The aim is to find the pressure at which the static permittivity of LiInO2 (I4_1/amd) equals 18.5 to within 0.5. I use PBEsol calculations carried out with VASP. For this question I was limited to 0, 5, 10 and 20 GPa.

I begin at 0 GPa, where I find 23.2.

I began at an extreme of the setting range and obtained a value above the target. That left settings on one side only, and I continued with 5 GPa, which yielded 18.7. This matches the target of 18.5 within the tolerance, so I stopped the search after two runs.